### Searching over thickness of a film with (0001) faces for a target minimum direct gap in SiO2 (P3_221)

I looked for the thickness of a film with (0001) faces at which SiO2 (P3_221) has a minimum direct gap of 3.476 eV, allowing 0.008 eV either way, and used LDA in GPAW 26.7.0 for every run. All structures come from an earlier relaxation with PBE, and I used them as they were. The available settings are 5.5, 7.4, 9.2 and 11 Å. No runs are possible between or beyond these values.

The first run, at 5.5 Å, gave 3.451 eV. Starting from the extreme setting gave a result below the target, so there was only one direction left to go. I moved to 9.2 Å, and the result was 3.561 eV. The target is enclosed by the results at 5.5 Å and 9.2 Å, so the next run was at 7.4 Å. That gave 3.473 eV. Since this lies within the tolerance, no further runs were needed. The search took three runs in total.